The question is: what strain along [100] under uniaxial stress brings the minimum direct gap of Cs2TaAgS4 (Fddd) to 2.588 eV, to within 0.006 eV? The calculations use PBEsol in VASP. For this question, the set of allowed settings is fixed: -1.5, 0, +1.5 and +3 %.

Starting at +3 %, the calculation gives 2.705 eV. The result of the first run, made at the edge of the range of settings, was above the target. This leaves settings on one side only. Of these, 0 % is run next, with the result 2.631 eV.

A straight line through the last two runs reaches the target at about −1.7 %. The nearest available setting is −1.5 %, and it gives 2.590 eV. This result is within the tolerance, and the search ends after three runs.